Here, 8 crystals of space group R3m are candidates. One of them should have a density of 5.471 g/cm³, within 0.200 g/cm³. The candidates are calculated one by one with PBEsol, using SIESTA 5.4.2. Known values of mean atomic mass are given for all candidates in the following table.

\begin{tabular}{lr}
\hline
candidate & mean atomic mass (u) \\
\hline
CsLaAsCl & 96 \\
ZrHfCN & 74 \\
NbSi6Ge2C5 & 33 \\
GePb2C & 125 \\
B5As4P & 38 \\
ZnHg7Te5Se3 & 147 \\
NiAgPCl & 58 \\
TaMoSiC & 79 \\
\hline
\end{tabular}

The choice is guided by earlier results for crystals of space group R3m. In these, a higher mean atomic mass mostly went with a higher density. The search begins with ZrHfCN. It gives 10.139 g/cm³. Too high a value is found. Next comes NbSi6Ge2C5, whose mean atomic mass is lower, at 33 u. The result is 4.120 g/cm³. A straight line through the last two results puts the target at a mean atomic mass of about 42 u. Of the crystals left, B5As4P comes nearest, with 38 u. It gives 4.746 g/cm³. This is too low. So a crystal with a higher mean atomic mass is taken next: NiAgPCl, with 58 u. It gives 6.008 g/cm³. Among the untried candidates, none has a mean atomic mass between 38 u and 58 u. This interval is where the wanted crystal is expected, given the results so far and the search rule. The search is therefore ended without a hit. The closest value was 6.008 g/cm³, for NiAgPCl.